### Selection from sheets that contain sulfur on the basis of electron affinity

A crystal with an electron affinity of 5.05 eV, within 0.05 eV, was searched for among 11 sheets that contain sulfur. To this end, the electron affinity was computed with VASP, using HSE06, for one candidate at a time. All calculations were performed on geometries previously relaxed with PBE+D3(BJ).

For each candidate, the band gap obtained in earlier calculations is summarized in the table below.

| candidate | form | band gap (eV) |
|---|---|---|
| Cu2WS4 | 2 layers | 2.414 |
| W3MoS8 | single layer | 2.461 |
| WMo3S8 | single layer | 2.402 |
| Bi2Se2S | 2 layers | 0.953 |
| WS2 | 3 layers | 1.724 |
| As2S3 | 2 layers | 2.595 |
| HfS2 | 2 layers | 1.942 |
| TiS3 | single layer | 1.141 |
| Pt3SnS8 | 2 layers | 1.669 |
| Sb2S3 | 3 layers | 0.731 |
| ZrHf3Se4S4 | 2 layers | 1.271 |

For sheets that contain sulfur, earlier results indicate that the electron affinity is mostly smaller when the band gap is larger. This relation was applied in selecting the candidates. The first candidate was Bi2Se2S, for which an electron affinity of 4.98 eV was obtained. A crystal with a smaller band gap was required, since the result was too low. For Sb2S3, with 0.731 eV, the calculation yielded 5.04 eV. With this value, the crystal sought was found, and no further candidates were examined.